Finding the pressure that gives H3C4S2NO (P-1) a chosen effective hole mass

At what pressure does the effective hole mass of H3C4S2NO (P-1) reach 0.425 mₑ, to within 0.020 mₑ? We answer this with HSE06+D3 calculations in VASP. Since calculations could be done at 0, 1.5, 3 and 6 GPa only, the question must be answered among these values.

The first run, at 0 GPa, gives 0.887 mₑ.
Too high at the outermost setting: the remaining candidates all lie on one side. Moving to 1.5 GPa, we obtain 0.668 mₑ.
Fitting a straight line to the last two runs puts the target at about 3.2 GPa. We take 3 GPa, as close as we can get, and find 0.566 mₑ.
A linear estimate based on the last two results gives about 5.1 GPa. The closest setting available is 6 GPa, and there the result is 0.425 mₑ.
This lies within the tolerance, so 0.425 mₑ counts as reached after four runs in total.